Which of the 13 films that contain molybdenum reaches a surface energy of 2.18 J/m², within 0.07 J/m²? We answer this by calculating candidates one at a time with PBEsol in the unnamed code.

For each candidate, the mean nearest-neighbour distance is known from previous calculations, as listed below.

<table>
<tr><th>candidate</th><th>crystal structure</th><th>film</th><th>mean nearest-neighbour distance (Å)</th></tr>
<tr><td>TiNi2Pt2Mo(010)</td><td>Cm</td><td>4.1 Å</td><td>2.46</td></tr>
<tr><td>W3Mo2(010)</td><td>Fmmm</td><td>6.7 Å</td><td>2.66</td></tr>
<tr><td>TaNb4Mo5(110)</td><td>P4/mmm</td><td>9.0 Å</td><td>2.70</td></tr>
<tr><td>Mo6C5(110)</td><td>C2/m</td><td>13.2 Å</td><td>2.04</td></tr>
<tr><td>Nb2Mo3(001)</td><td>C2/m</td><td>13.7 Å</td><td>2.65</td></tr>
<tr><td>VMo4Si2Ge(101)</td><td>I4/mcm</td><td>6.5 Å</td><td>2.52</td></tr>
<tr><td>W2Mo(10-10)</td><td>CdI2 type</td><td>7.7 Å</td><td>2.57</td></tr>
<tr><td>TiMoN2(10-10)</td><td>P-3m1</td><td>9.8 Å</td><td>2.07</td></tr>
<tr><td>TaMoCN(11-20)</td><td>P-6m2</td><td>5.4 Å</td><td>2.09</td></tr>
<tr><td>TaMoN(110)</td><td>P4/nmm</td><td>4.3 Å</td><td>2.15</td></tr>
<tr><td>WMoSi4(110)</td><td>Imma</td><td>5.9 Å</td><td>2.42</td></tr>
<tr><td>V6Mo(11-20)</td><td>R-3</td><td>16.7 Å</td><td>2.49</td></tr>
<tr><td>TiMo8(100)</td><td>I4/mmm</td><td>9.4 Å</td><td>2.60</td></tr>
</table>

A useful guide comes from earlier results for films that contain molybdenum: where the mean nearest-neighbour distance is larger, the surface energy is mostly higher as well. Our first calculation was for W3Mo2(010). Its surface energy is 3.46 J/m². Too high. We therefore moved to a smaller mean nearest-neighbour distance and took TaMoN(110), with 2.15 Å. It yields 2.49 J/m². The result is above the target, which points to a crystal with a smaller mean nearest-neighbour distance. Next is Mo6C5(110) (2.04 Å), giving 2.12 J/m². This is within the tolerance, so this crystal is the one sought.